Which strain along [010] under uniaxial stress gives Ta2O5 (Pmm2) a band gap of 2.19 eV, to within 0.01 eV? Calculations with PBEsol in the unnamed plane-wave code are used to find out. Consider only -3.6, -2.4, -1.2 and 0 %, since runs at any other setting are not possible here.

The first run, at 0 %, gives 2.03 eV. At the outermost setting the value is too low. The remaining candidates all lie on one side, and the next is -2.4 %. This run gives 2.13 eV. From the last two runs, a linear estimate gives -3.8 %. The run at the nearest setting, -3.6 %, yields 2.19 eV. The value is accepted. In total, three runs were made.